Using ABINIT with G0W0@LDA, we looked for the biaxial strain in the (10-10) plane at which Al3AsP2 (P3m1) attains a band gap of 1.570 eV, accepting results within 0.010 eV. We used structures that had previously been relaxed with PBEsol. Runs are available at 0, +0.75, +1.5 and +2.25 % and at no other settings.

A first run at 0 % returns 1.854 eV.
Because the first run was already at a limit of the range and came out too high, the remaining choices all fall on one side. +0.75 % was next in line and produced 1.756 eV.
A straight line through the last two runs reaches the target at about +2.17 %. The nearest available setting is +2.25 %, which gives 1.568 eV.
The result falls within the tolerance, so this setting is the one we keep.